Which of these 8 films with (110) faces has an ionisation energy of 6.4 eV, within 0.1 eV? We find out by calculating one candidate after another with LDA in VASP. The geometries come from an earlier relaxation with r2SCAN, not from the method used for the values. For every candidate, the band gap is available from earlier calculations. They are listed below.

```
candidate,crystal structure,film,band gap (eV)
SnSiO4(110),C222_1,15.4 Å,2.56
SiGe(110),zinc blende,"11.7 Å, H-capped",0.89
ScAlN2(110),P4/mmm,6.4 Å,1.24
InAgSe2(110),I-42d,6.4 Å,1.31
Cs3AlF6(110),Fm-3m,13.0 Å,4.98
Cd2TeSe(110),Pmn2_1,8.0 Å,0.91
ZnS(110),zinc blende,11.6 Å,2.21
KCl(110),CsCl type,13.2 Å,4.15
```

Earlier results for films with (110) faces show that those with a larger band gap mostly have a higher ionisation energy. That guides the choice here.

The first crystal calculated is InAgSe2(110). Result: 5.9 eV. Since that is too low, we pick a crystal with a larger band gap, namely ZnS(110) at 2.21 eV. It gives 6.2 eV. A linear estimate puts the required band gap at about 2.81 eV. Among the remaining crystals SnSiO4(110), at 2.56 eV, is nearest. Its result is 8.6 eV. After three runs, the search ends without a match. The rule behind the search, together with the results, puts the band gap of the wanted crystal between 2.21 eV and 2.56 eV, and no candidate we have not yet tried lies in that interval. The nearest result was for ZnS(110), with 6.2 eV.